## The strain along [010] under uniaxial stress at which Sc3Zn2Ga3CdO12 (Cm) reaches a target minimum direct gap

The question here is which strain along [010] under uniaxial stress gives Sc3Zn2Ga3CdO12 (Cm) a minimum direct gap of 2.266 eV, within 0.005 eV. We calculate the minimum direct gap with AM05, using SIESTA. The crystal structures come from an earlier relaxation with PBEsol. We can only run the calculations at -3, -2, -1 and 0 %.

We begin with a run at 0 %, which gives 2.328 eV. I start at one end of the range, and the result is too high. This leaves settings on one side only. With -1 %, the value becomes 2.298 eV.

A straight line through the last two runs reaches the target at about -2.1 %. The nearest available setting is -2 %, which gives 2.266 eV. The search stops here, with three runs in total, because this value matches 2.266 eV closely enough.